I looked for an effective hole mass of 0.626 mₑ, within 0.040 mₑ, among 12 crystals that contain nitrogen. Each candidate was calculated in turn, using LDA in CP2K. I didn't relax the structures with the method used here. They had been relaxed with PBEsol beforehand.

From earlier calculations, the candidates have the following band gaps.

| candidate | structure | band gap (eV) |
|---|---|---|
| Mg4Si2GeSnN8 | P1 | 2.9 |
| YScAl3N5 | Cm | 1.3 |
| InAlN2 | R3m | 0.9 |
| YSc2In3N6 | C2 | 1.6 |
| ScGaInN3 | P3m1 | 1.4 |
| Al3GaB2N6 | P31m | 3.9 |
| YSc2In3N6 | P3m1 | 1.1 |
| Zr3Si3N8 | R3 | 2.4 |
| Ge3N2O3 | Cmc2_1 | 1.2 |
| YSc2InN4 | R3m | 0.6 |
| Sc3AlInN5 | Imm2 | 0.7 |
| Sc2Al3In2N7 | R3m | 0.8 |

Earlier results for crystals that contain nitrogen show that those with a larger band gap mostly have a larger effective hole mass. I used that to pick the next candidate.

The first run was for Zr3Si3N8. It gave an effective hole mass of 1.437 mₑ. The value was too high, so the next candidate needed a smaller band gap. YSc2InN4 has 0.6 eV. Its result was 0.401 mₑ. A straight line through the two latest results hits the target at a band gap of about 1.0 eV. The best match left is InAlN2, at 0.9 eV, and it gave 0.358 mₑ. That didn't follow the rule. The result for InAlN2 moved away from the target, so more than band gap matters here. I kept going. Since the result lies below the target, we turn to a crystal with a larger band gap, namely YSc2In3N6 (C2) at 1.6 eV. It gives 0.728 mₑ. The last two results, on a straight line, call for a band gap near 1.4 eV. Among the remaining crystals, ScGaInN3 is closest with 1.4 eV. Its result was 0.657 mₑ. That matches 0.626 mₑ within the tolerance. This is the one. It took five runs.